It is asked which of 12 sheets that contain tellurium has an electron affinity of 4.78 eV, within 0.04 eV. The electron affinity is calculated with LDA in GPAW 26.7.0 for one candidate at a time. Prior to these calculations, the structures had been relaxed with r2SCAN+rVV10. The table below lists the band gap of the candidates, as obtained in earlier calculations.

| candidate | form | band gap (eV) |
|---|---|---|
| GeSnSb4Te8 | 2 layers | 0.44 |
| Sb4Te3Se3 | 2 layers | 0.23 |
| SnBiSbTe4 | 2 layers | 0.42 |
| PbPTe3 | single layer | 1.05 |
| WMoTe4 | 3 layers | 1.04 |
| GeSnBi4Te8 | 2 layers | 0.63 |
| W2Te3S | single layer | 1.10 |
| WTe2 | 3 layers | 1.00 |
| Sn2TeSe | 2 layers | 0.82 |
| ScInTe3 | 2 layers | 0.42 |
| SnTe | single layer | 0.79 |
| Ge2TeSe | 2 layers | 0.89 |

The selection makes use of the observation, from earlier results for sheets that contain tellurium, that a larger band gap is mostly accompanied by a smaller electron affinity.

The search begins with WMoTe4, and its electron affinity is found to be 4.04 eV. A crystal with a smaller band gap is needed because the last value is too low. The choice falls on GeSnSb4Te8 (band gap 0.44 eV), which gives 4.27 eV. The value is too low. The next candidate is therefore Sb4Te3Se3, whose band gap is smaller, at 0.23 eV, and for which 4.79 eV is obtained. This crystal is therefore the one that was sought, and the search ends.